Which of 12 crystals that contain niobium comes to an effective electron mass of 1.020 mₑ, within 0.020 mₑ, was determined through successive HSE06 calculations in the unnamed plane-wave code, one candidate per run.

For each candidate, the band gap had already been calculated. These values are as follows.

```
candidate,structure,band gap (eV)
TaNbIn2O8,P2,5.0
BaNb6O16,Amm2,3.1
BaSrCa2Nb2O9,P-3m1,4.6
KNbO3,R3m,3.9
Sc2TaNbO8,P2,5.4
Rb2KNb3O9,P3m1,4.1
Rb2KTaNb2O9,P3m1,4.0
Rb2KTa2NbO9,P3m1,3.9
RbK2Nb3O9,P3m1,4.0
Ba2SrCaNb2O9,P-3m1,4.5
RbNbO3,R3m,4.2
TaNbGa2O8,P2,4.9
```

Among crystals that contain niobium, a larger band gap has in earlier results mostly gone with a larger effective electron mass, which served as a guide in choosing the next candidate.

The search begins with BaNb6O16, which gives 0.637 mₑ. The result lies below the target, and the search moves to a larger band gap. For KNbO3 (3.9 eV) the calculation yields 0.817 mₑ. According to a linear estimate, the target corresponds to a band gap of about 4.8 eV. The candidate closest to this among those left is TaNbGa2O8 (4.9 eV), with a result of 1.011 mₑ. Its result meets the target of 1.020 mₑ within the tolerance, which identifies it as the crystal sought.